# The pressure at which Li2NbBiO6 (R-3) reaches a target volume per atom

Which pressure yields a volume per atom of 10.92 Å³ (within 0.03 Å³) for Li2NbBiO6 (R-3)? We answer with PBE calculations in the unnamed plane-wave code. Runs are possible at 0, 2, 4, 6 and 8 GPa, and at no other setting.

At 0 GPa, the first calculation yields 11.57 Å³. The current result is too high. We use the fact that pressure lowers the volume per atom and choose 4 GPa as the next setting. This run gives 11.21 Å³. A linear estimate puts the target at about 7.2 GPa. The closest available setting is 8 GPa, which yields 10.91 Å³. With this run the target 10.92 Å³ is met within the tolerance. The search is complete after three runs.

Below, the runs appear in the order in which we perform them.

```
pressure (GPa),volume per atom (Å³)
0,11.57
4,11.21
8,10.91
```